Calculations with WC in SIESTA are used to find the biaxial strain in the (0001) plane at which the mean nearest-neighbour distance of SiSn (wurtzite) equals 2.6241 Å to within 0.0010 Å. The search is confined to 0, +1, +2 and +3 %, since runs are possible at these settings only.

Run 1 at 0 %: 2.6063 Å. The result so far is too low, and stretching a crystal usually moves its atoms apart. On that basis the search continues with +1 %, which returns 2.6235 Å. The search ends here, since the result is close enough to the target. Total: two runs.